## Selecting from crystals that contain niobium by maximum zone-centre phonon frequency without LO shift

Among 10 crystals that contain niobium, one with a maximum zone-centre phonon frequency without LO shift of 391.29 cm⁻¹ (tolerance 20.00 cm⁻¹) is sought. Each candidate is calculated separately, PBEsol in VASP 6.6.1. Known volumes per atom of the candidates, from earlier calculations:

| candidate | volume per atom (Å³) |
|---|---|
| NbMo2 (P-3m1) | 15.955 |
| TaNb3Sb2As2 (Pmm2) | 18.976 |
| NbV (CsCl type) | 15.268 |
| Nb2VCN2 (P-6m2) | 10.123 |
| Nb3AsP2 (Cc) | 16.060 |
| NbC (zinc blende) | 13.809 |
| Ta2Nb (CdI2 type) | 17.614 |
| TiTaNb2 (P4mm) | 17.207 |
| Li3TaNb2O9 (Cm) | 12.270 |
| NbMoSi4 (Cmmm) | 13.860 |

In earlier results for crystals that contain niobium, volume per atom and maximum zone-centre phonon frequency without LO shift mostly move in opposite directions: a larger volume per atom goes with a lower maximum zone-centre phonon frequency without LO shift. The next candidate is chosen on that basis.

The search starts at TiTaNb2, which gives a maximum zone-centre phonon frequency without LO shift of 234.85 cm⁻¹. Too low. NbV, whose volume per atom is 15.268 Å³, is smaller in volume per atom and gives 245.61 cm⁻¹. Too low, so a crystal with a smaller volume per atom is next: NbC (volume per atom 13.809 Å³). It gives 598.53 cm⁻¹. From the last two results on a straight line, the target lies at about 14.666 Å³ in volume per atom. The run on NbMoSi4 (13.860 Å³) gives 392.48 cm⁻¹. This crystal meets the target within the tolerance. The search stops here.